The search covers 9 crystals that contain magnesium. Sought: a minimum direct gap of 1.6 eV within 0.1 eV, calculated with r2SCAN+rVV10 in VASP 6.6.1, one candidate per run. The crystal structures were relaxed beforehand with PBE.

Candidates with their known mean atomic mass:

| candidate | mean atomic mass (u) |
|---|---|
| MgHfIn2O6 (P-6m2) | 53 |
| Rb2Mg2BiSb (P4mm) | 92 |
| La2MgTiO6 (R-3) | 45 |
| MgGeO3 (R-3) | 29 |
| MgCd2SnO4 (Pmm2) | 54 |
| MgCd2SnS4 (Pmm2) | 62 |
| MgCd2SnSe4 (Pmm2) | 85 |
| Sr2MgB2O6 (C2/m) | 29 |
| MgZnO2 (R3m) | 30 |

The choice of candidate relies on earlier results for crystals that contain magnesium, in which a higher mean atomic mass mostly came with a smaller minimum direct gap.

First run on MgCd2SnS4: 2.0 eV.

The result is too high. The next candidate is MgCd2SnSe4, with a higher mean atomic mass of 85 u. It gives 1.6 eV.

This crystal is the one sought. Search complete.